For GaSb (zinc blende), the biaxial strain in the (001) plane is changed until the volume per atom comes to 28.166 Å³, within 0.060 Å³. Method: PET-MAD-S 1.6. Program: UPET 0.3.1. Runs are available only at -3.6, -2.4, -1.2 and 0 %.

The first run is at 0 %. It gives 28.912 Å³. The value is too high, and stretching a crystal usually gives it more volume. So -1.2 % comes next. It gives 28.554 Å³.

A linear estimate from the last two runs puts the target at about -2.5 %. The next run is at -2.4 %, the nearest setting. Result: 28.169 Å³. This is within the tolerance. The search ends.

All runs are listed below in the order in which they were made.

```
strain (%)  volume per atom (Å³)
0                         28.912
-1.2                      28.554
-2.4                      28.169
```